The aim is to find the biaxial strain in the (001) plane at which the strain normal to the plane of Si2GeN4 (P2_1/m) reaches −1.2 %, within 0.1 %. This is determined with PBE calculations in VASP. Runs are available at -1.6, -0.8, +0.8 and +1.6 % and at no intermediate or further settings.

A first run at +0.8 % results in −0.6 %. So far the result is too high. From physics, a crystal that is stretched in a plane usually gets thinner across it. Accordingly, +1.6 % was run next, and it gave −1.2 %. The result is within the tolerance, which ends the search. In total, two runs were needed.